The biaxial strain in the (001) plane at which BaLaPbPO6 (F-43m) attains a prescribed density

The question is at which biaxial strain in the (001) plane the density of BaLaPbPO6 (F-43m) reaches 7.29 g/cm³, within 0.02 g/cm³. It is answered by calculations with PBEsol in VASP. At settings other than 0, +1, +2 and +3 %, no runs could be done.

The search begins at +1 %, where the result is 7.43 g/cm³. It is known that stretching a crystal usually lowers its density. With the current value too high, the search therefore moves to +2 %, where the result is 7.33 g/cm³. The direction was correct, the step too small. Continuing to +3 % gives 7.23 g/cm³. No available setting meets the tolerance. The target of 7.29 g/cm³ lies between the results for the neighbouring settings +2 % and +3 %, of which +2 % comes closer, at 7.33 g/cm³. A straight line through the two results reaches the target near +2.4 %.

Each of the runs discussed above appears in the table below, in order of execution.

| strain (%) | density (g/cm³) |
|---|---|
| 1 | 7.43 |
| 2 | 7.33 |
| 3 | 7.23 |